### Finding the biaxial strain in the (001) plane at which Ca2ZnO3 (Immm) attains a chosen band gap

At what biaxial strain in the (001) plane does Ca2ZnO3 (Immm) reach a band gap of 2.60 eV, within 0.02 eV? I addressed this with a series of PBEsol calculations in CP2K 2026.2. Calculations can be carried out only at the following settings: 0, +1.2, +2.4 and +3.6 %.

I started the search at 0 %, which gave 2.68 eV. Starting from an extreme setting gave a value that was too high. With every remaining setting on one side, +2.4 % was tried next, and the result was 2.49 eV.

The last two runs, joined by a straight line, point to about +1.0 %. At +1.2 %, the closest available setting, I obtained 2.59 eV. The result agrees with the target within the tolerance, and the search was complete after three runs.